At which pressure does the density of LaAlO3 (R-3c) come to 6.617 g/cm³, within 0.010 g/cm³? This is answered with calculations in UPET 0.3.1, using PET-MAD-S 1.6. We can run calculations at the following settings only: 0, 2, 4 and 8 GPa.

The first run is at 0 GPa. It gives 6.577 g/cm³.

The last value was too low. It is known that pressure raises the density. We therefore try 2 GPa. With this setting the result is 6.647 g/cm³. No available setting meets the target. The results for 0 GPa and 2 GPa lie on either side of 6.617 g/cm³. Both miss the tolerance. The closest is 2 GPa, which gives 6.647 g/cm³. Straight-line interpolation puts the target at about 1.1 GPa.